PBEsol calculations in the unnamed plane-wave code are used to find the share of Si replaced by B that gives Si3C2 (Cm) a distance to the site's neighbours of 1.6005 Å. A result within 0.0100 Å counts as a match. No setting other than 0, 4.17, 8.33 and 16.67 % is open for a run.

At 8.33 %, the first result is 1.6338 Å.

The value lies above the target. A second point is needed. At 0 %, the result is 1.8778 Å.

The last step went the wrong way. The next run is at 16.67 %, on the other side. It gives 1.5967 Å.

The search ends here, after three runs. The result is within the tolerance.